# Which biaxial strain in the (0001) plane gives LiNbO3 (R-3) the wanted volume per atom

To find the biaxial strain in the (0001) plane at which the volume per atom of LiNbO3 (R-3) is 12.08 Å³, within 0.05 Å³, I ran a series of calculations with PET-OMat-S in UPET. The settings open to us are -2.4, -1.2, 0, +1.2 and +2.4 %, and no other values can be run.

I started at 0 % and got 11.62 Å³. Since the value was too low and stretching a crystal usually gives it more volume, the sensible next step was +2.4 %. It gave 12.11 Å³. Since this lies within the tolerance, the search was complete after two runs.